Tuning the volume per atom of In2SbP (R3m) by pressure

The volume per atom of In2SbP (R3m) is to reach 28.20 Å³, within 0.09 Å³, by a suitable choice of pressure. Calculations with PBEsol in GPAW 26.7.0 find it. Runs are possible only at 0, 1, 2, 3 and 4 GPa.

Run 1, at 0 GPa, gives 29.60 Å³. So far the result is too high, and pressure lowers the volume per atom. This points to 1 GPa, which gives 29.07 Å³. By a straight line through the last two runs, the target lies at about 2.6 GPa. Running 3 GPa, the closest available, yields 28.14 Å³. The result meets the target 28.20 Å³ within the tolerance, so no further run is needed.